The task is to find the strain along [100] under uniaxial stress at which CoB (Cmcm) has a minimum optical phonon frequency of 189.30 cm⁻¹, to within 0.70 cm⁻¹. I use PET-OMat-S in UPET 0.3.1 for the runs. The workflow only runs at a fixed set of settings, so I can choose among -1.2, 0, +1.2 and +2.4 % and no other values.

Starting at +1.2 %, I get 179.55 cm⁻¹. That is too low, and one run does not tell me which way to go, so I make a second run at +2.4 %. It gives 174.38 cm⁻¹.

Drawing a straight line through the last two points, I expect the target at about -1.1 %. The run at -1.2 %, the nearest setting, gives 189.34 cm⁻¹. The value is within the tolerance, which completes the search in three runs.